Which of 13 crystals of space group P6_3mc has a minimum optical phonon frequency of 119.2 cm⁻¹, within 3.0 cm⁻¹? The minimum optical phonon frequency is calculated with PET-OMAD-S in UPET, one candidate at a time.

Earlier calculations give the mean nearest-neighbour distance of all candidates. They are collected in the following table.

| candidate | mean nearest-neighbour distance (Å) |
|---|---|
| TaGaC2 | 2.02 |
| NaSnAs | 2.81 |
| VSiC2 | 1.90 |
| GeC | 1.98 |
| LiBeSb | 2.54 |
| Mg2Pd3O8 | 1.98 |
| TaInC2 | 2.06 |
| Cd4HgS5 | 2.53 |
| ScCdGe | 2.75 |
| ZnSe | 2.44 |
| LiZnSb | 2.70 |
| NbInC2 | 2.05 |
| CdS | 2.52 |

The selection was guided by earlier results for crystals of space group P6_3mc, according to which those with a larger mean nearest-neighbour distance mostly have a lower minimum optical phonon frequency. The first candidate is ZnSe. Its minimum optical phonon frequency comes out as 43.4 cm⁻¹. To raise the value, VSiC2 is calculated (mean nearest-neighbour distance 1.90 Å, smaller): 118.1 cm⁻¹. This result meets the target of 119.2 cm⁻¹, so the crystal sought has been found, after two runs.